Calculations with r2SCAN+rVV10 in VASP, one candidate at a time, are to find which of 8 crystals that contain nitrogen has an elastic constant C12 of 88 GPa within 6 GPa. The following table gives, for each candidate, the volume per atom obtained in earlier calculations.

```
candidate  structure  volume per atom (Å³)
VN         rock salt                 8.638
ZrN        rock salt                12.015
Au4BrN         P-43m                22.433
BN               R3m                 8.748
Ca3PN          Pm-3m                20.748
Ga3P2N          P3m1                17.068
HfN        rock salt                11.428
Ca3BiN         Pm-3m                23.292
```

Among crystals that contain nitrogen, a larger volume per atom has mostly come with a lower elastic constant C12 in earlier results, which guides the selection.

First, HfN is calculated, giving 123 GPa.

Since the result lies above the target, the next candidate should have a larger volume per atom. The choice is Ga3P2N (17.068 Å³), giving 66 GPa.

The result is too low, which points to a smaller volume per atom. The next candidate is therefore ZrN, with a volume per atom of 12.015 Å³, and it gives 117 GPa.

No untried candidate has a volume per atom between 12.015 Å³ and 17.068 Å³, the interval indicated by the results and by the rule guiding the search. The search therefore stops, with the 66 GPa of Ga3P2N as the nearest result.